Calculations at the vdW-DF-cx level with SIESTA were used to find the biaxial strain in the (0001) plane for which the volume per atom of ZrBr (R-3m) equals 24.431 Å³ to within 0.060 Å³. The search is limited to the values 0, +0.8, +1.6 and +2.4 %, at which calculations can be performed.

A value of 24.323 Å³ resulted from the initial run at 0 %. The value obtained so far was too low. Since stretching a crystal usually gives it more volume, the search moved to +1.6 %, which gave 24.908 Å³.

With the target between the values obtained at 0 % and +1.6 %, the setting +0.8 % was tried next, giving 24.618 Å³. The target of 24.431 Å³ falls between the results obtained with 0 % and +0.8 %, which are neighbouring settings, yet neither result lies within the tolerance. The nearer value, 24.323 Å³, corresponds to 0 %. An estimate of approximately +0.29 % is obtained by linear interpolation.

The runs described above are summarized below in chronological order.

```
strain (%)  volume per atom (Å³)
0                         24.323
1.6                       24.908
0.8                       24.618
```